I wanted to find the biaxial strain in the (001) plane at which CaSiO3 (cubic perovskite) has a density of 4.279 g/cm³, give or take 0.005 g/cm³, and used AM05 in Quantum ESPRESSO to get there. Keep in mind that I can only compute at -2.25, -1.5, -0.75 and 0 %.

First I tried 0 %. That gives 4.203 g/cm³.

The result so far is too low, and stretching a crystal usually lowers its density. That points to -0.75 %, and the run there gave 4.239 g/cm³.

Linearly, the last two runs point to about -1.58 %. I used -1.5 %, the nearest available setting, which comes out at 4.276 g/cm³.

Since this is within the tolerance, I ended the search here.